Calculations with PET-MAD-S 1.6 in UPET are used to find the share of Rb replaced by K at which Rb3Au3Sb2 (R-3m) has a density of 6.537 g/cm³, within 0.020 g/cm³. The available settings are limited to 0, 33.3, 66.7 and 100 %.

The initial calculation is performed at 100 % and yields 6.455 g/cm³. 33.3 % was chosen next and gave 6.631 g/cm³. It was selected because the first run, made at an extreme setting, gave a value that was too low, which leaves only the settings on one side.

By linear estimate, the target should be reached at about 69 %. The next run is therefore made at 66.7 %, which gives 6.540 g/cm³. The result is close enough to 6.537 g/cm³, so the search is ended. In total, three runs were made.